This entry searches for the share of O replaced by Br at which TaWO4 (Cmmm) has a distance to the site's neighbours of 2.4254 Å, within 0.0200 Å. All runs use PBE in the unnamed plane-wave code. Runs are available only at 0, 3.12, 6.25 and 12.5 %.

The search starts at 3.12 %. The result is 2.3766 Å. This is below the target. To find the direction, a second run is made at 12.5 %. It gives 2.6801 Å. The results at 3.12 % and 12.5 % bracket the target. The next run is at 6.25 %, which lies between. Result: 2.4732 Å. No available setting hits 2.4254 Å. Between 3.12 % and 6.25 % the result crosses the target, but both ends fall outside the tolerance. Nearest: 6.25 %, 2.4732 Å. Straight-line estimate: about 4.7 %.